This search looks for the biaxial strain in the (001) plane at which the band gap of Mg4ZnCdO6 (Pm) equals 4.77 eV, to within 0.01 eV. All runs are done with PBE0 in the unnamed plane-wave code. The structures were relaxed with a different method, r2SCAN, before these calculations. Only -1, -0.5, 0, +0.5 and +1 % are possible as settings for the runs.

The first run, at 0 %, gives 4.86 eV. The result is too high, but a single run does not show the direction. The next run, at −0.5 %, gives 4.90 eV. A linear estimate from the last two runs points to about +1.13 %. The closest setting on offer is +1 %. It gives 4.77 eV. That meets the target within the tolerance, so the search finishes with three runs.